Finding the pressure at which LiCoO2 (R-3m) reaches a target density

At which pressure the density of LiCoO2 (R-3m) comes to 5.201 g/cm³, within 0.020 g/cm³, is settled here by calculations with r2SCAN in GPAW. Within this work, runs are possible at 0, 5, 10 and 15 GPa and at no other settings.

The first run, at 0 GPa, gives 5.038 g/cm³.

It is known that pressure raises the density. With the present value too low, the next run therefore uses 10 GPa, which yields 5.330 g/cm³.

From a straight line through the last two points, about 5.6 GPa should reach the target. Running at the nearest setting, 5 GPa, gives 5.189 g/cm³.

Since this result is close enough to the target of 5.201 g/cm³, the search ends.

Gathered here, in order of execution, are all the runs discussed in the preceding paragraphs.

| pressure (GPa) | density (g/cm³) |
|---|---|
| 0 | 5.038 |
| 10 | 5.330 |
| 5 | 5.189 |